**Screening of crystals that contain bismuth for a target transverse speed of sound**

The transverse speed of sound of 9 crystals that contain bismuth is computed candidate by candidate at the PBE level in VASP 6.6.1 until a value of 2.006 km/s within 0.040 km/s is obtained. Below, the candidates are given with the volume per atom known from earlier calculations.

| candidate | volume per atom (Å³) |
|---|---|
| LiScBi2O7 (C2) | 14.0 |
| PtBi2 (I4/mmm) | 25.7 |
| CaMg2Bi2 (P-3m1) | 30.8 |
| K2TaBiO6 (Fm-3m) | 14.0 |
| NbBiO4 (P2/c) | 13.6 |
| Li3Bi (P6_3/mmc) | 21.1 |
| Na2BiSbO4 (C2) | 16.1 |
| La4BiSb (I4mm) | 33.7 |
| HgSiBiN (P3m1) | 23.8 |

Earlier results for crystals that contain bismuth show that a larger volume per atom mostly goes with a lower transverse speed of sound, and this trend is used to guide the choice of candidates. The search begins with K2TaBiO6, for which a transverse speed of sound of 3.772 km/s is calculated. The result lies above the target, and the next candidate is therefore La4BiSb, whose volume per atom is larger at 33.7 Å³. A value of 1.948 km/s is obtained. Linear estimation based on the last two results indicates a volume per atom of roughly 33.1 Å³. The candidate nearest to this, CaMg2Bi2 at 30.8 Å³, results in 2.020 km/s. With this value, the target of 2.006 km/s is reached, and this crystal was taken as the answer after three runs.